PBEsol calculations with VASP locate the share of Ag replaced by K giving AgCl (rock salt) a volume per atom of 30.60 Å³ (tolerance 0.50 Å³). Calculations are available only at 0, 25, 50, 75 and 100 %.

A first calculation at 25 % yields 22.12 Å³. A second point is needed, as the value is too low and its trend unknown. At 75 %, it is 27.30 Å³.

Moving further in the same direction, to 100 %, yields 30.48 Å³. The target is reached at 100 %, with 30.48 Å³.